The aim is to find the biaxial strain in the (010) plane at which the in-plane stress of CoNiSiGe (P2_1) reaches 7.5 GPa, within 0.8 GPa. Calculations with PBEsol in VASP 6.6.1 answer this. Calculations could be carried out at -3, -1.5, +1.5 and +3 % and at no other settings.

At -3 %, the calculation yields -9.3 GPa. The result so far is too low. It is known that more stretching needs more tensile stress. The next run therefore uses +1.5 %. It gives 4.2 GPa. By a linear estimate, the target lies at roughly +2.6 %. The run is made at +3 %, the nearest available setting. It returns 7.6 GPa. This value meets the target of 7.5 GPa within the tolerance. The search is complete.